Using UPET 0.3.1 and PET-OMAD-S, the bulk modulus of 12 crystals with the cubic Laves structure is calculated one candidate at a time until a value of 66.9 GPa within 6.0 GPa is found. The volume per atom of each candidate is known from earlier calculations and is listed below.

| candidate | volume per atom (Å³) |
|---|---|
| V2Mo | 13.78 |
| BaPt2 | 20.62 |
| LiPt2 | 16.50 |
| RbSb2 | 31.69 |
| LaAg2 | 22.20 |
| MgPt2 | 16.88 |
| LaIr2 | 18.72 |
| HfW2 | 17.91 |
| NaAu2 | 19.74 |
| TaV2 | 14.59 |
| NaPt2 | 17.42 |
| InPt2 | 17.60 |

The choice is guided by earlier results for crystals with the cubic Laves structure, in which a larger volume per atom mostly came with a lower bulk modulus.

The search starts with NaPt2, which gives 137.7 GPa. A larger volume per atom is sought because the last value is too high. The candidate LaAg2 (22.20 Å³) is taken and gives 70.6 GPa. This result is close enough to 66.9 GPa, and the crystal is taken as the one sought. In total, two runs were made.